The aim is the biaxial strain in the (111) plane at which AlNi (CsCl type) has a density of 5.998 g/cm³ (tolerance 0.010 g/cm³). Runs were done with PBEsol in Quantum ESPRESSO. Only -1.5, -0.75, 0, +0.75 and +1.5 % can be run, and nothing in between.

First run, at -1.5 %: 6.210 g/cm³. The last value is too high, and stretching a crystal usually lowers its density. The next setting is therefore -0.75 %, with a result of 6.141 g/cm³. A straight-line estimate through the last two runs gives about +0.80 %. Running the nearest setting, +0.75 %, yields 6.003 g/cm³. That is close enough to 5.998 g/cm³ to be within the tolerance, so no further runs are needed.